Matching a required formation energy among crystals that contain rhenium

Among 13 crystals that contain rhenium, one with a formation energy of -0.725 eV/atom, within 0.030 eV/atom, is sought. Calculations use PBE+D3(BJ) in GPAW, one candidate per run. For each candidate, the volume per atom is available from earlier calculations. The values are as follows.

| candidate | volume per atom (Å³) |
|---|---|
| ReWTe4 (Pm) | 24.51 |
| Re2TeSeS2 (P3m1) | 19.19 |
| ReMoTe4 (Cm) | 24.25 |
| ReW2MoS8 (P-6m2) | 17.22 |
| Re3SnSe2S6 (Pm) | 19.05 |
| ReMoSe2S2 (Pm) | 18.20 |
| ReMoS4 (Pm) | 16.97 |
| Nb2Re2Se5S3 (P3m1) | 19.34 |
| ReW2MoS8 (Pm) | 17.67 |
| ZrReTeS3 (P3m1) | 20.70 |
| NbReTe2Se2 (P3m1) | 22.18 |
| NbReSeS3 (P3m1) | 18.40 |
| ReMo2Se3S3 (Cm) | 18.24 |

For crystals that contain rhenium, earlier results link a larger volume per atom to a higher formation energy in most cases. This trend guides which candidate comes next.

1. ReWTe4 is calculated first and gives -0.040 eV/atom.
2. The result is above target. Next is NbReSeS3, with a smaller volume per atom of 18.40 Å³, giving -0.719 eV/atom.

This is close enough to -0.725 eV/atom. The crystal sought has been found after two runs.